The question here is which biaxial strain in the (100) plane brings the density of Al2Ga3In3N8 (Cm) to 5.68 g/cm³, within 0.03 g/cm³. We answer it with PET-MAD-S 1.6 calculations in UPET. Only -3, -1.5, 0, +1.5 and +3 % are available as settings for the runs.

The search opens at 0 %, with a result of 5.92 g/cm³. Physics gives a clear hint here, since stretching a crystal usually lowers its density. As the value so far is too high, the next step is +3 %, which yields 5.67 g/cm³. That is within the tolerance, so the search ends here after two runs. Between the runs, an interpolation puts the exact value of 5.68 g/cm³ at about +2.88 %.